For Si4GeC5 (Cm), I searched for the biaxial strain in the (100) plane that gives a mean nearest-neighbour distance of 1.855 Å within 0.001 Å, using GFN1-xTB in tblite. Only 0, +1.5, +3 and +4.5 % can be run, and nothing in between.

I began at 0 % and got 1.853 Å. The last value is too low, and stretching a crystal usually moves its atoms apart. The next setting is therefore +1.5 %, with a result of 1.859 Å. Between 0 % and +1.5 % there is no other available setting, and the target, 1.855 Å, lies between their results without either one being within the tolerance. 0 % comes closest with 1.853 Å. Interpolating linearly gives roughly +0.5 % for the target.